### Sifting through crystals of space group I-4 in pursuit of a given minimum optical phonon frequency

Among 12 crystals of space group I-4, is there one whose minimum optical phonon frequency comes to 200.58 cm⁻¹, within 7.00 cm⁻¹? The minimum optical phonon frequency of each candidate is worked out in turn, using PBEsol in VASP. Here are the candidates alongside their bulk modulus, as found in earlier calculations.

<table>
<tr><th>candidate</th><th>bulk modulus (GPa)</th></tr>
<tr><td>Al5BiP4</td><td>75.74</td></tr>
<tr><td>CaAl2Se4</td><td>28.92</td></tr>
<tr><td>HfSi4C5</td><td>202.73</td></tr>
<tr><td>Hg2GeSnAs4</td><td>58.07</td></tr>
<tr><td>AlGa4N5</td><td>191.47</td></tr>
<tr><td>Ga2HgS4</td><td>41.18</td></tr>
<tr><td>In5AsP4</td><td>64.35</td></tr>
<tr><td>Al5As4P</td><td>75.11</td></tr>
<tr><td>AlPS4</td><td>24.44</td></tr>
<tr><td>Ga5AsP4</td><td>81.78</td></tr>
<tr><td>LuYV2O8</td><td>157.68</td></tr>
<tr><td>Ga2CuAuS4</td><td>84.33</td></tr>
</table>

Looking at earlier results for crystals of space group I-4, a higher bulk modulus generally comes with a higher minimum optical phonon frequency. This trend, limited to crystals of space group I-4, shapes the search. The first candidate is Hg2GeSnAs4, with a minimum optical phonon frequency of 22.05 cm⁻¹. Since the value is below the target, a crystal with a higher bulk modulus comes next. HfSi4C5, whose bulk modulus is 202.73 GPa, yields 200.20 cm⁻¹. This crystal is the one the search set out to find.